# Biaxial strain in the (001) plane needed for a given volume per atom in CsCSN (Pnma)

Target: a volume per atom of 25.607 Å³ ± 0.030 Å³ for CsCSN (Pnma). Setting varied: biaxial strain in the (001) plane. Method: PBEsol, run in VASP. Runs are possible only at the following settings: -1, -0.5, 0, +0.5 and +1 %.

Starting at -0.5 %, the result is 25.447 Å³. +0.5 % is chosen next, because the value is too low and stretching a crystal usually gives it more volume. It gives 25.780 Å³. A straight line through the last two runs reaches the target at about -0.02 %. The nearest available setting is 0 %, which gives 25.613 Å³. The target 25.607 Å³ is met within the tolerance, and the search ends.